The task was to find, among 9 crystals of space group P-62m, one whose maximum zone-centre phonon frequency without LO shift was 638.6 cm⁻¹ within 20.0 cm⁻¹. Candidates were calculated one at a time with PBE in the unnamed plane-wave code. Values of bulk modulus for all candidates were already available from earlier calculations:

| candidate | bulk modulus (GPa) |
|---|---|
| ZrHf5N6 | 256.69 |
| PdPtSi | 195.87 |
| ZrTa2N3 | 278.61 |
| Mg3ZnIn2 | 40.35 |
| LiMgP | 59.29 |
| CaZrAg2Pb2 | 61.53 |
| MgCuP | 94.44 |
| AlNi6Sn2 | 141.68 |
| CaLiAs | 44.57 |

Among crystals of space group P-62m, earlier results had shown that the maximum zone-centre phonon frequency without LO shift was mostly higher where the bulk modulus was higher. We used this to pick candidates. The search began with LiMgP, at 456.2 cm⁻¹. The result was below the target, so AlNi6Sn2 came next, at a higher bulk modulus of 141.68 GPa. It gave 361.0 cm⁻¹. Contrary to the rule of thumb, AlNi6Sn2 took the result further from the target. The bulk modulus alone did not decide the outcome, and we continued. To bring the value up, we picked ZrTa2N3, with a higher bulk modulus of 278.61 GPa, and obtained 700.6 cm⁻¹. Following a straight line through the last two points to a bulk modulus of about 253.61 GPa, we chose ZrHf5N6 (256.69 GPa). The result was 631.4 cm⁻¹. It met the target of 638.6 cm⁻¹, so no further crystals were examined.